Question: at which pressure does the mean nearest-neighbour distance of Na3SbSe4 (I-43m) reach 2.6380 Å, within 0.0030 Å? We answer it with calculations using PBEsol in VASP. The available settings are 0, 1.5, 3, 4.5 and 6 GPa. There are no runs at any other setting.

Starting point: 1.5 GPa, which gives 2.6839 Å.

The value so far is too high. Since pressure usually brings the atoms closer together, the next setting to try is 3 GPa, on the side that this points to. It gives 2.6662 Å.

A linear estimate from the last two runs gives about 5.4 GPa. The closest available setting is 6 GPa, and it gives 2.6388 Å.

That meets the target of 2.6380 Å within the tolerance, which ends the search.